What strain along [110] under uniaxial stress gives BiVO4 (I4_1/a) a transverse strain of 0.26 %, within 0.05 %? SevenNet-l3i5 calculations in SevenNet 0.13.0 provide the answer. Calculations are available only at -1.5, -0.75, +0.75 and +1.5 %.

Starting at +1.5 %, the value is -0.52 %.
The value so far is too low. Since a crystal that is stretched in one direction usually shrinks across it, the next setting is -0.75 %, which gives 0.27 %.
That lies close enough to the target of 0.26 %, and the search stops here.